## Finding a crystal with the wanted maximum instantaneous d-shell moment among crystals that contain manganese

To find which of 14 crystals that contain manganese had a maximum instantaneous d-shell moment of 4.817 μB (tolerance 0.100 μB), I calculated the maximum instantaneous d-shell moment candidate by candidate using w2dynamics with PBEsol+DMFT. Before these runs, the structures had already been relaxed with r2SCAN. The DMFT results are for the paramagnetic state at 600 K. Values of maximum lasting d-shell moment for all candidates were available from earlier calculations, as follows:

| candidate | max. lasting moment of a d shell (μB) |
|---|---|
| MnAu3 (Cu3Au type) | 3.942 |
| Mn2N (P-31m) | 2.626 |
| MnBiO3 (R3m) | 3.873 |
| Mn5C2 (C2/c) | 0.701 |
| Mn2Al (I4/mcm) | 0.739 |
| MnGa4 (Im-3m) | 0.684 |
| MnCu2GeTe4 (I-42m) | 4.303 |
| BaMn3O4 (Cmmm) | 4.783 |
| MnPt2Sn (Heusler) | 3.922 |
| MnO (wurtzite) | 4.830 |
| Mn5Si2 (R-3m) | 1.702 |
| MnAlRu2 (Heusler) | 2.788 |
| MnW3B8 (Pm) | 1.189 |
| MnCu4HgGe2Te8 (Amm2) | 4.307 |

In earlier results for crystals that contain manganese, the maximum instantaneous d-shell moment was mostly larger when the maximum lasting d-shell moment was larger, which I used to pick the next candidate.

1. I started with MnCu4HgGe2Te8, which gave 4.358 μB.
2. Too low, so I moved to a larger maximum lasting d-shell moment and tried MnO, whose maximum lasting d-shell moment is 4.830 μB. The result was 4.847 μB.

That was within the tolerance of the target, so this crystal was the one I was looking for.